The task is to find the pressure at which HfNb2N3 (P4/mmm) has a change in volume per atom of -1.905 %, within 0.070 %. For this, calculations are made with r2SCAN in VASP 6.6.1. The choice of settings is limited, since a run can be set up only at 1.5, 3, 4.5 and 6 GPa.

The search is started at 4.5 GPa, where -1.420 % is obtained. The result is too high, but with only one run it is not known which way the setting should be changed. A second run is therefore made at 1.5 GPa, and -0.488 % is obtained.

By a linear estimate through the last two points, about 6.1 GPa would be needed. The run is therefore made at 6 GPa, the nearest available setting, and gives -1.868 %. The result is close enough to the target, -1.905 %, and no further runs are needed. In total, three runs were made.